The question is at which strain along [11-20] under uniaxial stress the band gap of AlGa6P7 (R3m) reaches 1.46 eV, within 0.02 eV. Calculations with PBE in CP2K 2026.2 are used to answer it. Calculations could be carried out only at the following settings: 0, +1, +2 and +3 %.

Starting at +2 %, the calculation yielded 1.42 eV. As the value is too low and the direction is not yet known, a second point was calculated at +1 %. The result was 1.51 eV. No available setting gives a result within the tolerance. The two settings on either side of the target of 1.46 eV are +1 % and +2 %, and the closer of them is +2 %, which gave 1.42 eV. Linear interpolation between their results indicates a setting of about +1.6 %.